# A target band gap among crystals that contain zinc

Among 13 crystals that contain zinc, we look for one with a band gap of 1.454 eV, to within 0.100 eV. Calculations use PBE in Quantum ESPRESSO, one candidate per run. The geometries were taken from an earlier relaxation with PBEsol. The mean atomic mass of each candidate is already known and listed below:

<table>
<tr><th>candidate</th><th>mean atomic mass (u)</th></tr>
<tr><td>Zn3CdSe4 (P-43m)</td><td>78.1</td></tr>
<tr><td>ZnIn4NiO8 (F-43m)</td><td>50.8</td></tr>
<tr><td>ZnFeO2 (C2/m)</td><td>38.3</td></tr>
<tr><td>Zn4As2S (P3m1)</td><td>63.3</td></tr>
<tr><td>ZnCdTeSe (P3m1)</td><td>96.1</td></tr>
<tr><td>V2ZnO6 (C2)</td><td>29.3</td></tr>
<tr><td>Zn3BeO4 (P3m1)</td><td>33.6</td></tr>
<tr><td>Zn3GaNi3Sb (Amm2)</td><td>70.5</td></tr>
<tr><td>MgZnO2 (C2/m)</td><td>30.4</td></tr>
<tr><td>MgZn3Hg2Se6 (P1)</td><td>91.3</td></tr>
<tr><td>MgZnHF3 (Cmcm)</td><td>24.6</td></tr>
<tr><td>ZnNi3O4 (R-3m)</td><td>38.2</td></tr>
<tr><td>Mg2ZnO3 (P-3m1)</td><td>27.0</td></tr>
</table>

For crystals that contain zinc, earlier results show that the band gap is mostly smaller where the mean atomic mass is higher. We let this guide the search.

The first candidate is V2ZnO6, with a band gap of 2.567 eV. The last value is too high. A higher mean atomic mass points to ZnIn4NiO8, at 50.8 u, which gives 0.000 eV. A straight line through the last two results puts the target at a mean atomic mass of about 38.6 u. Of the remaining candidates, ZnFeO2 comes closest, with 38.3 u, and gives 0.000 eV. The result is below the target, which points to a crystal with a lower mean atomic mass. For MgZnO2, with a mean atomic mass of 30.4 u, the value obtained is 2.274 eV. Following a straight line through the last two points, we look for a mean atomic mass near 33.2 u. That leads to Zn3BeO4 (33.6 u), with a result of 1.420 eV. The value is within the tolerance, so the search ends with this crystal after five runs.